I am searching for the pressure that brings the density of NaZn2TlF6 (Pmm2) to 5.97 g/cm³, within 0.03 g/cm³. Each run is a PBE calculation in SIESTA 5.4.2. I can only run the calculations at 0, 2.5, 5 and 7.5 GPa.

At 0 GPa the result is 5.52 g/cm³. The current value is too low, and pressure raises the density. That points me to 2.5 GPa, which came out at 5.72 g/cm³.

The linear estimate from the last two runs is about 5.6 GPa. I used 5 GPa, the closest setting, and got 5.90 g/cm³. Still short of the target after a step the right way. I tried 7.5 GPa, further on: 6.06 g/cm³. The search ends here. 5.97 g/cm³ lies between what 5 GPa and 7.5 GPa give, and there is nothing available between them. Both results are outside tolerance. Closest: 5 GPa, 5.90 g/cm³. Linear estimate for the target: about 6.1 GPa.